Finding the biaxial strain in the (001) plane that gives Li2CdSnS4 (Pmn2_1) a wanted maximum zone-centre phonon frequency without LO shift

We want the maximum zone-centre phonon frequency without LO shift of Li2CdSnS4 (Pmn2_1) to be 371 cm⁻¹, within 1 cm⁻¹, and vary the biaxial strain in the (001) plane to get there. The calculations use r2SCAN in the unnamed plane-wave code. The calculations are limited to 0, +1.2, +2.4 and +3.6 %, and no other settings are possible.

Run 1 is at 0 %. It gives 396 cm⁻¹. First run: extreme setting, value too high. Only the settings on one side remain, so +2.4 % comes next. Result: 379 cm⁻¹. From the last two results, a straight line meets the target at roughly +3.5 %. The run at +3.6 %, the closest available, gives 371 cm⁻¹. Since this lies within the tolerance, the setting is accepted and the search ends.